### Which of the crystals that contain palladium has the wanted volume per atom

Goal: among 16 crystals that contain palladium, find one whose volume per atom is 15.3 Å³ within 0.3 Å³. Calculations use PBEsol in VASP 6.6.1, one crystal at a time.

We already have the mean atomic mass for each crystal, listed below.

| candidate | structure | mean atomic mass (u) |
|---|---|---|
| Ti2TaNi2PdGe3 | Amm2 | 80 |
| Li3Fe3PdO8 | R-3m | 28 |
| PdAs | Cmc2_1 | 91 |
| Ba4Pd8Sb4P3N | I4mm | 100 |
| Cu3Pd | P4/mmm | 74 |
| SrLaPd4As4 | C2/m | 95 |
| MnFePdPt | Cmmm | 103 |
| CoPd3Ge2 | Amm2 | 87 |
| Ba2PdH6 | Cmce | 43 |
| CoPdSi2 | P4mm | 55 |
| ZrHf2PdSi4 | Pm | 83 |
| CoNi3Pd2 | C2 | 75 |
| PdGe | P2_13 | 90 |
| CaLaPd4As4 | C2/m | 90 |
| Co2Pd | I4/mcm | 75 |
| Al3Pd4Ge | R3 | 72 |

We use a trend from earlier results for crystals that contain palladium: where the mean atomic mass is higher, the volume per atom is mostly larger.

1. The first candidate is CoPd3Ge2. Its volume per atom comes out as 14.4 Å³.
2. This is too low, so we pick a crystal with a higher mean atomic mass: PdAs, at 91 u. It gives 16.9 Å³.
3. This is too high, so we pick a crystal with a lower mean atomic mass: PdGe, at 90 u. It gives 15.4 Å³.

The result meets the target of 15.3 Å³, so this is our crystal.